Using VASP with PBE, the minimum direct gap is calculated for one candidate at a time, to find which of 8 films with (110) faces that contain iodine has a value of 3.0 eV, within 0.1 eV.

The table below lists the mean nearest-neighbour distance of each candidate, taken from earlier calculations.

```
candidate        crystal structure                     film  mean nearest-neighbour distance (Å)
Cs2PtI2Br4(110)                  –    8 Å, I at the surface                               2.8242
Cs2SnI4Br2(110)               Imm2                    6.9 Å                               3.0252
CsRb2I3(110)                     –  10 Å, Rb at the surface                               3.9080
NaAlAsI(110)                  Fmmm                    8.8 Å                               2.6647
LiI(110)                 rock salt                   17.0 Å                               2.8466
CsTl2I3(110)                     –  10 Å, Tl at the surface                               3.7620
KI(110)                  CsCl type                    9.2 Å                               3.7091
TlI(110)                 rock salt                   12.6 Å                               3.4506
```

The choice of candidates was guided by a trend seen in earlier results for films with (110) faces that contain iodine: those with a larger mean nearest-neighbour distance mostly have a larger minimum direct gap. Starting with TlI(110), the minimum direct gap comes out as 2.1 eV. The value is too low. The next choice is therefore CsRb2I3(110), which has a larger mean nearest-neighbour distance of 3.9080 Å, and its result is 3.0 eV. The result is within the tolerance, which means this crystal is the answer, found after two runs.